### Finding a target volume per atom for Te2C (Pa-3) by varying the pressure

We want to find the pressure at which Te2C (Pa-3) has a volume per atom of 31.2 Å³, allowing 0.5 Å³ either way. Each run is a calculation with r2SCAN+D3(BJ) in VASP 6.6.1. Runs are available at 0, 1.5, 3 and 6 GPa and at no other settings.

Our starting point is 0 GPa, which gives 36.0 Å³. The result is too high, and pressure lowers the volume per atom. Following that, we choose 1.5 GPa for the next run and obtain 31.5 Å³. This result is close enough to the target, so the search stops after two runs.